On the strain along [0001] under uniaxial stress at which MgScGaO4 (R3m) attains a set minimum direct gap

Target: a minimum direct gap of 2.88 eV for MgScGaO4 (R3m), within 0.01 eV, reached by adjusting the strain along [0001] under uniaxial stress. Each run is a PBE calculation in VASP. Runs can be performed at the following settings only: 0, +1.5, +3 and +4.5 %.

First, +1.5 % is tried, giving 3.06 eV. The value is too high, and the direction to go is not yet clear. A second run at 0 % gives 3.13 eV. A straight line through the two latest results meets the target at about +5.4 %. The setting +4.5 % is taken as nearest and gives 2.88 eV. With this, the target of 2.88 eV is matched within the tolerance. The search ends here.